# Adjustment of the density of states near the Fermi level of Y2Al3SiSn (Cm) by variation of thickness of a film with (010) faces

This section determines the thickness of a film with (010) faces required for Y2Al3SiSn (Cm) to reach a density of states near the Fermi level of 0.649 states/eV per atom within 0.008 states/eV per atom. All runs were performed in VASP 6.6.1 at the PBEsol level. The runs are restricted to the settings 4.1, 6.2, 8.2 and 10.3 Å.

The first run, at 8.2 Å, gave 0.534 states/eV per atom. As the result lies below the target and the trend is not yet known, a second point was calculated at 6.2 Å, with the result 0.625 states/eV per atom. Since the target was approached but not reached, the setting was taken further to 4.1 Å, where 0.645 states/eV per atom was obtained. This lies within the tolerance, and the search was completed.